Suppose we need the pressure of TaC (rock salt) to be -5 GPa, within 1 GPa. Calculations with r2SCAN in the unnamed code tell us which uniaxial strain along y achieves this. Calculations are available only at the following settings: -2.99, -0.3, +0.54 and +1.67 %.

Starting at +0.54 %, the result is -2 GPa. With the result too high, we can rely on a simple physical fact: stretching a crystal lowers the pressure in it. The setting that this suggests next is +1.67 %, and it gives -5 GPa. That is close enough to the target of -5 GPa, and the search stops.